My aim was to find the strain along [010] under uniaxial stress for which the density of ZrTi4N5 (C2/m) comes to 6.34 g/cm³ with an accuracy of 0.01 g/cm³. I did this with GFN1-xTB in tblite. The settings available to me were -3, -2, -1 and 0 %, and no others.

The first calculation was at 0 %, and the result was 6.28 g/cm³. The value so far was too low. Since stretching a crystal usually lowers its density, I moved to −1 %, which gave 6.31 g/cm³. The straight line through the two most recent points meets the target at about −2.0 %, so I chose −2 % as the nearest possible setting. This gave 6.34 g/cm³. The result is within the tolerance, which ended the search after three runs.

I have collected every run in the following table, keeping the order in which they were done.

```
strain (%)  density (g/cm³)
0                      6.28
−1                     6.31
−2                     6.34
```